Target: a mean nearest-neighbour distance of 1.999 Å for MgZn3O4 (Amm2), within 0.006 Å. Variable: share of Zn replaced by Cd. Method: SevenNet-l3i5 in SevenNet 0.13.0. Runs are available only at 0, 33.3, 66.7 and 100 %.

At 66.7 % the result is 2.065 Å.
This is above the target. To find which way to go, a second run follows at 33.3 %. It gives 2.021 Å.
The value moved toward the target without reaching it, so the next run goes further, to 0 %. It gives 1.996 Å.
This meets the target of 1.999 Å within tolerance, so no further runs are needed.
The interpolated setting for exactly 1.999 Å is about 4.0 %.

All runs described above are listed below in the order performed.

| share replaced (%) | mean nearest-neighbour distance (Å) |
|---|---|
| 66.7 | 2.065 |
| 33.3 | 2.021 |
| 0 | 1.996 |